## Adjusting share of Nb replaced by Ta to reach a target volume per atom in Nb2N (P-31m)

At which share of Nb replaced by Ta does the volume per atom of Nb2N (P-31m) come to 13.21 Å³, to within 0.01 Å³? This question is addressed through PET-OMAD-S calculations carried out in UPET. The available settings are limited to 0, 33.3, 66.7, 83.3 and 100 %, and calculations at intermediate values are not possible.

The initial run was made at 33.3 % and produced 13.17 Å³. The result lies below the target. Since one run alone does not indicate the direction of change, a further calculation was performed at 83.3 %. It gave 13.12 Å³. The last step went in the wrong direction, so the next run was made on the other side, at 0 %. It gave 13.21 Å³. The result is within the tolerance, so no further runs are required.